Volume per atom of Ti2AlCu (P2_1/m) as a function of strain along [100] under uniaxial stress

We look for the strain along [100] under uniaxial stress at which Ti2AlCu (P2_1/m) has a volume per atom of 15.09 Å³. A deviation of up to 0.01 Å³ is accepted. Each run is a PET-MAD-S 1.6 calculation with UPET. Runs can be done at -2.4, -1.2, 0, +1.2 and +2.4 % and nowhere else. Any answer has to come from one of these settings.

At +1.2 %, the first calculation gives 15.24 Å³. So far the result is too high. From physics, stretching a crystal usually gives it more volume. The next setting is chosen on the side this points to. -1.2 % gives 15.14 Å³.

A straight line through the last two runs reaches the target at about -2.4 %. The nearest available setting is -2.4 %, which gives 15.10 Å³. That is close enough to 15.09 Å³. We stop after three runs.

Here is the full list of runs. The order is the order in which they were made.

| strain (%) | volume per atom (Å³) |
|---|---|
| 1.2 | 15.24 |
| -1.2 | 15.14 |
| -2.4 | 15.10 |